This section looks for a crystal among 10 films that contain germanium whose work function is 4.29 eV, give or take 0.04 eV. Candidates are calculated one by one with PBEsol in GPAW 26.7.0. For reference, the following table lists the mean nearest-neighbour distance of each candidate, taken from earlier calculations.

```
candidate	crystal structure	film	mean nearest-neighbour distance (Å)
NiGe(110)	Pnma	8.7 Å	2.2881
TiMoSi2Ge2(100)	C2	6.3 Å	2.5439
HfNiGe2(100)	Pmn2_1	5.8 Å	2.5083
TaGe2(0001)	P6_222	9.0 Å	2.6067
Pt3Ge(010)	C2/m	7.8 Å	2.4605
ScGe(001)	Cmcm	16.8 Å	2.6532
NiPtSiGe(010)	P2_1/m	5.3 Å	2.3096
Ba5Ca2Mg3Ge5(100)	–	12 Å, Ca at the surface	2.9490
ScVGe4(110)	F222	6.5 Å	2.5442
MoGe2(100)	Pnma	6.3 Å	2.5663
```

Earlier work on films that contain germanium suggests a helpful rule for them: where the mean nearest-neighbour distance is larger, the work function is mostly smaller. This guides the choice.

Our first calculation, for MoGe2(100), yields 4.81 eV. Since the result is above the target, the next candidate should have a larger mean nearest-neighbour distance. We pick ScGe(001) (2.6532 Å), which gives 3.73 eV. A straight line through the last two results puts the target at a mean nearest-neighbour distance of about 2.6081 Å. Of the remaining candidates, TaGe2(0001) (2.6067 Å) comes closest, and it gives 4.41 eV. No untried candidate has a mean nearest-neighbour distance between 2.6067 Å and 2.6532 Å, which is where the results so far and the search rule place the wanted crystal. The search therefore ends here without a hit, with TaGe2(0001) closest at 4.41 eV.